**Locating the biaxial strain in its plane at which InSbTe3 (single layer) reaches a set band gap**

The question for InSbTe3 (single layer) is which biaxial strain in its plane gives a band gap of 0.423 eV within 0.010 eV. Runs with revPBE in FLEUR settle it. Structures used here come from earlier relaxations with PBEsol. The available runs cover 0, +0.8, +1.6 and +3.2 % and no other settings.

The search begins at 0 %, which gives 0.319 eV.

Run one was made at the edge of the available settings. Its value was too low, which leaves settings on one side only. Setting +1.6 % comes next and gives 0.421 eV. With this, the target is met and the search is complete.